Calculations with LDA, performed with VASP, are used to establish at which biaxial strain in the (0001) plane the mean nearest-neighbour distance of Pb4Te2SeS (R3m) comes to 3.080 Å within 0.002 Å. The settings open to calculation are restricted to 0, +1, +2 and +3 %.

The search is begun at 0 %, where 3.055 Å is obtained. Because the current result is too low and stretching a crystal usually moves its atoms apart, the search proceeds to +1 %. The value found there is 3.065 Å.

The direction of the last step was correct, but its size was too small. At +3 %, further along, 3.084 Å is obtained. The target lies between the results at +1 % and +3 %, so the next run is made at +2 %, between the two. It gives 3.074 Å. Between +2 % and +3 %, which are adjacent among the available settings, the result passes through the target of 3.080 Å. Neither setting, however, gives a value within the tolerance. The nearest value, 3.084 Å, is found at +3 %, and a straight line between the two results meets the target at about +2.6 %.

For reference, the runs are summarised below in the sequence in which they were made.

| strain (%) | mean nearest-neighbour distance (Å) |
|---|---|
| 0 | 3.055 |
| 1 | 3.065 |
| 3 | 3.084 |
| 2 | 3.074 |